In this exercise we ask at which pressure the mean nearest-neighbour distance of TiRu (CsCl type) reaches 2.630 Å, within 0.002 Å. We answer the question with PET-OMat-S calculations in UPET. You are limited to the settings 0, 2.5, 5, 7.5 and 10 GPa, and no runs can be made at values in between.

The first calculation, at 0 GPa, yields 2.668 Å. Since the value is too high and pressure usually brings the atoms closer together, there is no need to test settings on the other side. The next run, at 2.5 GPa, produces 2.657 Å. If we draw a straight line through the two most recent results, it meets the target near 8.6 GPa. We therefore run at 7.5 GPa, the closest setting we can use, and get 2.638 Å. The linear estimate based on the last two runs is about 9.6 GPa. Since 10 GPa is the nearest setting we have, we run there and find 2.629 Å. The result is within the accepted tolerance, so we can stop.